This workflow looks for the biaxial strain in the (001) plane that brings the mean nearest-neighbour distance of ZrHf3O8 (P-4m2) to 2.0455 Å, with a tolerance of 0.0020 Å. The calculations use PET-OMat-S in UPET. No run can be made at settings other than -3, -2, -1 and 0 %.

A first run is made at 0 %. It gives 2.0647 Å.
So far the value is too high. It is known that stretching a crystal usually moves its atoms apart, and this points to −1 % as the next setting. The run there returns 2.0548 Å.
From the last two runs, a linear estimate puts the target at about −1.9 %. The run is made at −2 %, the nearest available setting, and gives 2.0446 Å.
With this result inside the tolerance, the workflow stops, having used three runs in total.